Which of 11 crystals with the fluorite structure has a transverse speed of sound of 3.0 km/s, within 0.1 km/s? The transverse speed of sound is calculated with MACE-MPA-0 in MACE 0.3.16, one candidate at a time.

For each candidate, the volume per atom is already known from earlier calculations and is given below.

```
candidate	volume per atom (Å³)
CrH2	5.77
NiSi2	13.47
SrBr2	34.33
SrCl2	28.94
VH2	6.23
AuO2	10.69
SrI2	43.48
BaF2	20.85
ZrO2	11.44
PtSn2	23.52
HfO2	10.88
```

Since earlier results for crystals with the fluorite structure show that those with a larger volume per atom mostly have a lower transverse speed of sound, the volume per atom of each candidate offered a guide to where its transverse speed of sound would lie.

For the first candidate, CrH2, the calculated transverse speed of sound is 3.7 km/s.

This is too high, so a crystal with a larger volume per atom is next: ZrO2, whose volume per atom is 11.44 Å³. It gives 3.7 km/s.

The result lies above the target. The next candidate therefore has a larger volume per atom: BaF2, at 20.85 Å³, which gives 2.2 km/s.

The last two results, joined by a straight line, point to a volume per atom of about 15.83 Å³. Running NiSi2 (13.47 Å³), the nearest remaining, gives 3.3 km/s.

The search stops without a match. Based on the values obtained so far, a suitable crystal would need a volume per atom from 13.47 Å³ to 20.85 Å³, and no remaining candidate has one in that range. Of the crystals computed, NiSi2 came nearest, with 3.3 km/s.